## Which of the crystals that contain cobalt reaches a target maximum instantaneous d-shell moment

The target is a maximum instantaneous d-shell moment of 3.494 μB, with a tolerance of 0.090 μB. We compute candidates from 12 crystals that contain cobalt one after the other, using PBEsol+DMFT in w2dynamics. The crystal structures stem from an earlier relaxation with r2SCAN. DMFT describes the paramagnet at 600 K.

Earlier calculations give the maximum lasting d-shell moment for every candidate, as the following table shows.

| candidate | structure | max. lasting moment of a d shell (μB) |
|---|---|---|
| Mn3GaCo4 | I4_1/amd | 3.254 |
| MnAlCo2 | Pm-3m | 3.427 |
| HfCo2Si2 | I4/mmm | 0.134 |
| CrCoGe | P6_3/mmc | 2.932 |
| CoCu7 | P-6m2 | 1.134 |
| CoAuSn | I4/mmm | 0.477 |
| Al2CoNi | Heusler | 0.344 |
| CoNiPt2 | P4/mmm | 1.595 |
| Al3Co2 | P-3m1 | 0.191 |
| TiCoN2 | P3m1 | 0.653 |
| AlCoGe | Imma | 0.125 |
| CrCo10W | Cm | 0.569 |

Earlier results indicate that, among crystals that contain cobalt, the maximum instantaneous d-shell moment is mostly larger when the maximum lasting d-shell moment is larger. We let this guide the search.

The first candidate is CoNiPt2, and its maximum instantaneous d-shell moment comes out as 1.919 μB. This is too low, so we take a crystal with a larger maximum lasting d-shell moment next: MnAlCo2, whose maximum lasting d-shell moment is 3.427 μB. It gives 3.618 μB. From a linear estimate through the last two points, the target lies at a maximum lasting d-shell moment of about 3.293 μB. Mn3GaCo4, at 3.254 μB, comes closest and returns 3.479 μB. That is within the tolerance, so the search has found its crystal.